Finding a target maximum zone-centre phonon frequency without LO shift for Ru (hcp) by varying the pressure

Our question is simple to state: what pressure brings the maximum zone-centre phonon frequency without LO shift of Ru (hcp) to 281.6 cm⁻¹, to within 0.6 cm⁻¹? Calculations with WC in SIESTA will tell us. Runs are available at 0, 2, 4, 6 and 8 GPa and at no other settings.

A first calculation at 4 GPa yields 277.2 cm⁻¹. We are below the target, so we need a second point to see the trend. At 0 GPa we get 270.4 cm⁻¹. From a linear estimate through the last two runs we get about 6.6 GPa, so we run at the nearest available setting, 6 GPa. It gives 279.6 cm⁻¹. The straight line through our last two points crosses the target near 7.3 GPa. Running at 8 GPa, the closest setting, gives 281.5 cm⁻¹. This lies within the tolerance, so we are done.